## Searching crystals that contain hafnium for a target minimum direct gap

Question: which of 10 crystals that contain hafnium reaches a minimum direct gap of 4.0 eV, within 0.1 eV? Candidates are taken one by one and calculated with HSE06 in the unnamed code. Before these calculations, the structures had been relaxed with rVV10. We already have the mean atomic mass for all candidates, as listed here.

\begin{tabular}{lr}
\hline
candidate & mean atomic mass (u) \\
\hline
HfSn4S10 (P-3m1) & 65 \\
HfSnSeS3 (P3m1) & 79 \\
HfTi2Ge3O9 (P4mm) & 42 \\
Hf3SnS8 (P-3m1) & 76 \\
HfSe2 (CdI2 type) & 112 \\
ZrHf3S8 (P-3m1) & 74 \\
Hf3TiS8 (P-3m1) & 70 \\
HfSeS (Cm) & 97 \\
HfTiGe2Te8 (Cm) & 116 \\
HfGe3Sn2O9 (P4mm) & 52 \\
\hline
\end{tabular}

For crystals that contain hafnium, earlier results suggest that mean atomic mass and minimum direct gap move in opposite directions: a higher mean atomic mass usually means a smaller minimum direct gap. This is how the candidates are chosen.

1. We start with Hf3SnS8. Its minimum direct gap comes out as 2.5 eV.
2. The value falls short, so the next choice is HfTi2Ge3O9, with a lower mean atomic mass of 42 u. It comes out at 4.0 eV.

That matches the target 4.0 eV within the tolerance, and the search ends after two runs.